**Finding the pressure at which Rh (fcc) reaches a wanted lattice parameter a**

At which pressure does the lattice parameter a of Rh (fcc) reach 3.7562 Å, within 0.0030 Å? We answer this with PET-OMAD-S calculations in UPET. Runs can be performed at 0, 5, 10 and 15 GPa, but not at any intermediate setting.

We start at 15 GPa, which gives 3.7194 Å. The result so far is too low. Since pressure usually shortens the lattice parameters, we move to 5 GPa, which gives 3.7542 Å. This matches the target of 3.7562 Å within the tolerance, so the search ends.